# Finding the share of Bi replaced by Mg that gives LiBi (P4/mmm) the volume per atom we want

Suppose we want the volume per atom of LiBi (P4/mmm) to be 24.2 Å³, give or take 0.2 Å³. What share of Bi replaced by Mg is needed? Calculations with PBE, using the unnamed plane-wave code, will tell us. Only the following settings are available for the runs: 0, 25, 50, 75 and 100 %.

Starting at 100 %, we obtain 20.2 Å³. Our first run sat at one end of the range of settings, and the value it gave was too low. The only way forward is towards the other end, so we try 50 % next and obtain 21.3 Å³.

Since the last step did not go far enough, we carry on in the same direction to 25 % and obtain 23.2 Å³. The direction was right and the step too small, so we try 0 % next. It gives 24.1 Å³. This lies within the tolerance, so the search is finished after four runs.